The goal is a transverse speed of sound of 2.066 km/s, within 0.080 km/s, among 11 crystals that contain indium. We calculate candidates one by one with PET-OMat-S+D3(BJ) in UPET. We start from the mean nearest-neighbour distance of each candidate, which earlier calculations provide. These values appear in the table below.

\begin{tabular}{lrr}
\hline
candidate & structure & mean nearest-neighbour distance (Å) \\
\hline
InP & wurtzite & 2.550 \\
K2InAgF6 & Fm-3m & 2.334 \\
Sc3Ga2InN6 & C2 & 2.162 \\
Ga2In2Sb3As & Cm & 2.609 \\
ScAl2Ga2InN6 & Cm & 1.942 \\
InN & wurtzite & 2.169 \\
InAlN2 & P3m1 & 1.954 \\
Ga4InAsP4 & I-4 & 2.387 \\
In5AsP4 & Imm2 & 2.559 \\
Al3InSbAsP2 & Pm & 2.430 \\
In2B3PN4 & Imm2 & 1.833 \\
\hline
\end{tabular}

The choice of candidates follows earlier results for crystals that contain indium, in which those with a larger mean nearest-neighbour distance mostly show a lower transverse speed of sound.

1. Our first calculation, for In2B3PN4, yields 3.995 km/s.
2. The result is too high. Next comes Al3InSbAsP2, whose mean nearest-neighbour distance is larger at 2.430 Å, and it yields 2.965 km/s.
3. Too high, so we pick Ga2In2Sb3As, with a larger mean nearest-neighbour distance of 2.609 Å, and get 2.078 km/s.

That makes this crystal the one we want, and we stop here.